### Which of the crystals of space group Immm that contain oxygen has the wanted density

Among 14 crystals of space group Immm that contain oxygen, one with a density of 4.54 g/cm³ is wanted. Results within 0.10 g/cm³ count as a match. The density comes from PBE calculations in VASP, done for one candidate after another. The mean atomic mass is already known for every candidate. It is listed in the table below.

```
candidate  mean atomic mass (u)
Hf2SiSnO8                  52.6
CrReO4                     50.4
TiGe3O8                    32.8
TiV3O8                     27.4
ZrTi2O6                    31.4
Mg3Sn2O5                   39.0
ZrHfS3O                    63.6
Ca2ZnO3                    32.3
TiSi2SnO8                  29.2
SiGeSn2O8                  38.8
Mg2CuO3                    26.7
ZrTiGe2O8                  34.4
Ta2NbWO8                   63.9
ZrTi2RuO8                  34.7
```

Among crystals of space group Immm that contain oxygen, a higher mean atomic mass mostly goes with a higher density. This is known from earlier results. It helps us choose the next candidate.

1. The first crystal to be calculated is SiGeSn2O8. It gives 6.04 g/cm³.
2. The last result is above the target. So I looked for a lower mean atomic mass. TiV3O8 has a mean atomic mass of 27.4 u and gives 4.47 g/cm³.

The result lies within the tolerance. This crystal is the answer, found after two runs.